### Screening crystals that contain germanium for a target formation energy

Which of 17 crystals that contain germanium has a formation energy of -0.593 eV/atom, within 0.050 eV/atom? The formation energy is calculated with MS1 in VASP, one candidate at a time.

Candidates and their volume per atom, known from earlier calculations:

| candidate | volume per atom (Å³) |
|---|---|
| Ge2N2O (Cmc2_1) | 13.7 |
| Al2GeSe (I-42d) | 23.9 |
| Zr2HfGeS8 (C222) | 24.5 |
| Ir3Ge (I4/mcm) | 13.9 |
| Cd2SiGeP4 (I-4) | 22.0 |
| MgGeP2 (I-42d) | 22.1 |
| SiGe3N4O2 (P1) | 13.3 |
| MgGeN2 (I-42d) | 11.7 |
| GeSnAs2 (I-42d) | 25.0 |
| Si9Ge (I-4) | 20.4 |
| MgGeAs2 (I-42d) | 25.0 |
| GePbAs2 (I-42d) | 26.3 |
| BeGeN2 (I-42d) | 9.2 |
| Si3GeN4O2 (P1) | 12.4 |
| GePbP2 (I-42d) | 24.0 |
| Pd3Ge (I4/mcm) | 14.6 |
| SiGeN2O (P2_1) | 12.8 |

Earlier results for crystals that contain germanium show that those with a larger volume per atom mostly have a higher formation energy. This guides the choice here. Ir3Ge is run first and yields -0.105 eV/atom. Too high, so next is BeGeN2, with its smaller volume per atom (9.2 Å³). It comes out at -0.703 eV/atom. A straight line through the last two results puts the target at a volume per atom of about 10.1 Å³. Of those left, MgGeN2 comes nearest (11.7 Å³) and gives -0.628 eV/atom. This is the crystal that was sought, and the search ends.